Finding the thickness of a film with (110) faces at which TlAs (zinc blende) reaches a set electron affinity

Using r2SCAN in VASP, runs at several settings of thickness of a film with (110) faces are made until the electron affinity of TlAs (zinc blende) lies within 0.010 eV of 4.455 eV. The crystal structures were relaxed beforehand with another method, PBE. Only the following settings are available: 6.7, 9, 11.2 and 13.5 Å.

A first calculation at 13.5 Å yields 4.732 eV.

At the outermost setting the value was already too high. The remaining settings therefore all lie on one side, and 9 Å comes next, giving 4.489 eV.

The value moved toward the target without reaching it. Going further, to 6.7 Å, gives 4.455 eV.

The search therefore ends here, after three runs, with a result close enough to 4.455 eV.